Objective: a density of states near the Fermi level of 0.314 states/eV per atom ± 0.020 states/eV per atom among 13 crystals of two elements. Method: PBE+D3 in GPAW 26.7.0, one candidate per run.

For guidance, the mean atomic mass of each candidate is known and tabulated here.

```
candidate     structure  mean atomic mass (u)
NaSn2            I4/mmm                  86.8
LaH3              Fm-3m                  35.5
CdAg          CsCl type                 110.1
BiSb        zinc blende                 165.4
InTe          rock salt                 121.2
BaSi               Cmcm                  82.7
ZnS           rock salt                  48.7
InS           rock salt                  73.4
SnC           NiAs type                  65.4
GaAs          NiAs type                  72.3
Ga2Au      antifluorite                 112.1
BaHg          CsCl type                 169.0
Ag2H          CdI2 type                  72.2
```

The choice of candidates follows a trend seen earlier for crystals of two elements. Where the mean atomic mass is higher, the density of states near the Fermi level is mostly higher as well.

1. Starting with BaSi, the calculated density of states near the Fermi level is 0.338 states/eV per atom.
2. This is too high, so a crystal with a lower mean atomic mass is next: InS, with 73.4 u. It gives 0.495 states/eV per atom.
3. Contrary to the guiding rule, InS is further from the target. Other factors besides mean atomic mass are involved, and the search goes on. Since the result is above target, LaH3 is chosen for its lower mean atomic mass of 35.5 u. It gives 0.024 states/eV per atom.
4. The last two results, joined by a straight line, point to a mean atomic mass of roughly 58.8 u. Next: SnC (65.4 u), result 0.310 states/eV per atom.

The value agrees with 0.314 states/eV per atom within tolerance, which identifies this crystal as the one being searched for.